YF3 (ReO3 type): finding the share of Y replaced by Al that gives a chosen lattice parameter a

At which share of Y replaced by Al does the lattice parameter a of YF3 (ReO3 type) come to 4.4263 Å, within 0.0400 Å? I answered this with SevenNet-l3i5 calculations in SevenNet 0.13.0. Runs can be done at 0, 25, 75 and 100 % and at no other setting.

My first run was at 75 %. It gave 3.8500 Å. The result lies below the target, but one run says nothing about the direction, so I added a run at 25 %. That gave 4.2284 Å.

That moved toward the target without reaching it. I continued to 0 % and got 4.4015 Å. Since this lies within the tolerance, no further runs were needed. The search took three runs in total.